Finding the biaxial strain in the (001) plane that gives TaW6Mo (P2/m) a chosen in-plane stress

We look for the biaxial strain in the (001) plane at which the in-plane stress of TaW6Mo (P2/m) reaches 9.6 GPa within 1.0 GPa, and answer this with PBEsol calculations in VASP. Calculations are possible at -2, -1, +1 and +2 % and at no intermediate or further settings.

We start at -1 % and obtain -5.1 GPa. The value so far is too low. Since more stretching needs more tensile stress, the next run moves to +1 %, which gives 5.0 GPa. The last two runs, joined by a straight line, point to about +1.9 %. At +2 %, the nearest available setting, the result is 9.7 GPa. The result meets the target within the tolerance, and the search stops after three runs.